We are looking among 8 films with (0001) faces for one with an ionisation energy of 7.420 eV, to within 0.100 eV. Each candidate is calculated separately with HSEsol in VASP 6.6.1. The crystal structures were relaxed beforehand with r2SCAN, not with the method used for these values. Before starting, it helps to have the band gap of each candidate at hand. These values come from earlier calculations:

```
candidate	crystal structure	film	band gap (eV)
Sn3N4(0001)	P6_3/m	8.6 Å	0.952
ScInO3(0001)	R-3	9.6 Å	4.425
Na3Bi(0001)	P6_3/mmc	4.8 Å	0.615
Y2O3(0001)	P-3m1	5.8 Å	5.333
GeO2(0001)	P3_221	7.6 Å	4.581
Ge(0001)	P6_3/mmc	6.7 Å, H-capped	1.443
Te(0001)	P3_121	6.0 Å	0.529
C(0001)	P6_3/mmc	4.1 Å, H-capped	3.877
```

Among films with (0001) faces, a larger band gap mostly goes with a higher ionisation energy, according to earlier results. This tells us where to look first.

The first candidate is Ge(0001). Its ionisation energy comes out as 4.976 eV. To bring the value up we choose a larger band gap: C(0001) has 3.877 eV and gives 4.734 eV. With C(0001) we went further from the target instead of closer. The band gap clearly does not decide everything, but we continue. To bring the value up we choose a larger band gap: Y2O3(0001) has 5.333 eV and gives 7.471 eV. This is within the tolerance, so the search ends with this crystal after three runs.